One at a time, 8 crystals of space group Fd-3m are calculated with MACE-MPA-0 in MACE 0.3.16 until one reaches a formation energy of -0.76 eV/atom, within 0.10 eV/atom.

The table lists the mean nearest-neighbour distance for each candidate, taken from earlier calculations.

<table>
<tr><th>candidate</th><th>mean nearest-neighbour distance (Å)</th></tr>
<tr><td>Lu2Si2O7</td><td>1.8886</td></tr>
<tr><td>Co3S4</td><td>2.1621</td></tr>
<tr><td>Co3Se4</td><td>2.3211</td></tr>
<tr><td>AuPd</td><td>2.8668</td></tr>
<tr><td>ZrTaC2</td><td>2.2692</td></tr>
<tr><td>Sn2As2O7</td><td>2.1137</td></tr>
<tr><td>Ge3N4</td><td>1.9470</td></tr>
<tr><td>SiO2</td><td>1.6149</td></tr>
</table>

Within crystals of space group Fd-3m, earlier results indicate that the formation energy is mostly higher where the mean nearest-neighbour distance is larger. This guides which candidate comes next. Candidate one is Lu2Si2O7, at -3.31 eV/atom. Below the target. Next is Co3Se4, whose mean nearest-neighbour distance is larger at 2.3211 Å, giving -0.29 eV/atom. By a linear estimate from the last two results, the target lies near a mean nearest-neighbour distance of 2.2538 Å. The closest candidate left is ZrTaC2 (2.2692 Å), which yields -0.83 eV/atom. The search ends here. This crystal meets the target of -0.76 eV/atom.